This section searches 10 crystals of space group Fddd for one with an effective hole mass of 0.66 mₑ. A deviation of 0.06 mₑ is allowed. Each candidate is calculated separately with PBEsol in VASP. The table below lists the minimum direct gap of each candidate. These values come from earlier calculations.

```
candidate  minimum direct gap (eV)
MgMn2O4                       0.95
K2LiVS4                       1.50
Na2Pd3Se4                     0.56
Rb2Pd3Te4                     0.54
SiO2                          5.60
K2VAgTe4                      0.63
Rb2LiVS4                      1.53
LiMnO2                        0.85
Cs2LiVS4                      1.57
NaH2N                         1.88
```

The choice of candidate follows earlier results. For crystals of space group Fddd, the minimum direct gap and the effective hole mass mostly rise together. I started with Cs2LiVS4. The calculation gives 2.06 mₑ. The value lies above the target. A crystal with a smaller minimum direct gap is therefore next. This is Rb2Pd3Te4, at 0.54 eV. The result is 0.64 mₑ. The result lies within the tolerance. This crystal is the answer, found after two runs.